Tuning CdCN2 (R-3m) to a target minimum direct gap by way of the biaxial strain in the (0001) plane

The question is at which biaxial strain in the (0001) plane the minimum direct gap of CdCN2 (R-3m) comes to 2.338 eV, within 0.005 eV. It is settled by LDA calculations run in VASP. Before these runs, all structures were relaxed using r2SCAN. Calculations are available at -1, -0.5, 0, +0.5 and +1 % and at no other settings.

At 0 % the result is 2.313 eV. Too low. With one point the direction is unknown, so the next run is at +1 %, giving 2.259 eV.

The last two runs give a linear estimate of about −0.46 %. Nearest available: −0.5 %, with 2.339 eV. The search ends with this run, as the result lies within the tolerance.